At what biaxial strain in the (001) plane does the density of Zn2SeS (P-4m2) reach 4.714 g/cm³, within 0.007 g/cm³? We answer this with r2SCAN+D3(BJ) calculations in GPAW. Only a fixed set of settings can be run: 0, +1.5, +3 and +4.5 %.

The first try is at +3 %, and it gives 4.758 g/cm³. The last value was too high. Since stretching a crystal usually lowers its density, the right move is toward +4.5 %. The result there is 4.718 g/cm³. This is close enough to the target of 4.714 g/cm³, and we stop after two runs.